### Screening crystals that contain tellurium for a target band gap

Goal: a band gap of 5.448 eV, within 0.070 eV, among 11 crystals that contain tellurium. One candidate per run, calculated with HSE06@PBE in GPAW 26.7.0. All calculations use structures relaxed earlier with r2SCAN. Candidates and their known mean atomic mass:

| candidate | mean atomic mass (u) |
|---|---|
| BaNaLaTeO6 (F-43m) | 52.3 |
| HgTe (P3_221) | 164.1 |
| CaGa2Te4 (Cccm) | 98.6 |
| ZnCdHgTe3 (Imm2) | 126.9 |
| Zn3TeSeS (Imm2) | 72.5 |
| Mg3TeSeS (P3m1) | 51.9 |
| AgInTe2 (I-42d) | 119.5 |
| CaMg2CdTe4 (Cm) | 88.9 |
| Zn5Te3Se2 (Cm) | 86.8 |
| Cd2HgTe2S (Imm2) | 118.8 |
| ZnTe (wurtzite) | 96.5 |

In earlier results on crystals that contain tellurium, mean atomic masses and band gaps mostly move in opposite directions, a higher mean atomic mass going with a smaller band gap. The search relies on this.

The search starts with Cd2HgTe2S, whose band gap comes out as 0.787 eV. Next, with a lower mean atomic mass: BaNaLaTeO6 (52.3 u), giving 5.461 eV. This crystal is the one sought, and the search ends.